We look for a crystal with a volume per atom of 16.9 Å³, allowing 0.7 Å³, among 13 crystals that contain indium. One candidate at a time is calculated with PBE in the unnamed plane-wave code. Each candidate's mean atomic mass is known from the start and appears in the following table.

| candidate | structure | mean atomic mass (u) |
|---|---|---|
| TaInS3 | cubic perovskite | 78 |
| In3O | P3m1 | 90 |
| InBS2 | P-3m1 | 47 |
| Ga3InAsP | P6mm | 72 |
| Ga5InP6 | Pmmm | 54 |
| SrIn4O3 | Im-3m | 74 |
| GaIn | P4/mmm | 92 |
| GaInN2 | P3m1 | 53 |
| InAs | P6_222 | 95 |
| Ga2InN3 | P6/mmm | 49 |
| Al3InSb4 | P-4m2 | 85 |
| InB2 | R-3m | 45 |
| In3Se | Cu3Au type | 106 |

For crystals that contain indium, previous results suggest a simple guide: where the mean atomic mass is higher, the volume per atom is mostly larger as well. The candidates are picked with this in mind. For GaIn, the first candidate, the calculated volume per atom is 23.4 Å³. That is too high, so the next candidate has a lower mean atomic mass: Ga3InAsP, with 72 u. It gives 34.2 Å³. The rule of thumb fails for Ga3InAsP, whose result lies further from the target. Something besides the mean atomic mass plays a part, and the search continues. Since the result lies above the target, we turn to a crystal with a lower mean atomic mass. This is InB2, at 45 u, and it gives 14.3 Å³. A linear estimate from the last two results places the target near a mean atomic mass of 49 u. The closest remaining candidate is Ga2InN3, at 49 u. It gives 19.0 Å³. A linear estimate through the last two results gives a mean atomic mass of about 47 u. Next is InBS2, with 47 u, the closest among the remaining candidates. The result is 16.9 Å³. This is close enough to 16.9 Å³, so this crystal is the answer to the search.